## Selection of a candidate from crystals that contain calcium on the basis of formation energy

This section describes a search among 16 crystals that contain calcium for a formation energy of -1.01 eV/atom (tolerance 0.10 eV/atom). Candidates were calculated sequentially with SevenNet-l3i5 in SevenNet.

For reference, the values of volume per atom obtained in earlier calculations are summarised below for all candidates.

```
candidate      structure  volume per atom (Å³)
CaCuS2            P4/mmm                  20.1
Na2Ca6BiSbO12        R-3                  13.9
CaSn2O5             Cmcm                  14.8
CaHf2PbO6           Amm2                  13.9
BaCaInRuO6         F-43m                  13.8
Ca4Sb2O           I4/mmm                  25.9
CaZnCd2O4           P3m1                  16.1
CaMg2HgSe4           R3m                  23.4
Ca2MgZn3O6            R3                  14.0
CaNi2Si         P6_3/mmc                  16.8
CaTiO3              Imma                  11.5
Ca3SiO             Pm-3m                  21.1
Ca2TiNbO6         P4/mmm                  12.6
SrCaSn2Se6         Fm-3m                  29.4
CaHgF4              Cmmm                  17.1
CaLiAlAu           F-43m                  19.0
```

Earlier results for crystals that contain calcium show that those with a larger volume per atom mostly have a higher formation energy, and this trend was used to guide the choice of candidates.

The first calculation, for Ca2MgZn3O6, yields a formation energy of -2.07 eV/atom. Since the result is too low, a candidate with a larger volume per atom was selected, namely CaCuS2 (20.1 Å³), which gives -1.00 eV/atom. The search thus ends with this crystal, whose value agrees with the target of -1.01 eV/atom within the tolerance.